The search looks among 12 crystals that contain lead for one with a mean nearest-neighbour distance of 2.9612 Å, within 0.0400 Å. Candidates are calculated one by one with SevenNet-l3i5 in SevenNet. The candidates and their known mean atomic masses are:

| candidate | mean atomic mass (u) |
|---|---|
| EuPbS2 (R-3m) | 105.8 |
| CaSn2PbO6 (Amm2) | 58.1 |
| Ge3Pb (P-4m2) | 106.3 |
| TaPbSe2 (P-6m2) | 136.5 |
| Cs2Pb3Bi (R-3m) | 182.7 |
| Zr10AlSnPb6 (P-31m) | 127.8 |
| Cu2PbO2 (I4_1/amd) | 73.3 |
| BaTiSnPbO6 (Imm2) | 60.7 |
| CdPbSb4O12 (P-31m) | 55.5 |
| NaRePb2O6 (Fm-3m) | 72.0 |
| La2HfPbO6 (R-3) | 76.0 |
| SrCaPb2O6 (I-42m) | 63.8 |

The choice among crystals that contain lead is guided by earlier results. Within crystals that contain lead, a higher mean atomic mass mostly comes with a larger mean nearest-neighbour distance. For CaSn2PbO6, the first candidate, the mean nearest-neighbour distance comes out as 2.1652 Å. This is too low, so a crystal with a higher mean atomic mass is next: Zr10AlSnPb6, at 127.8 u. It gives 2.9514 Å. The crystal matches the target of 2.9612 Å. The search ends after two runs.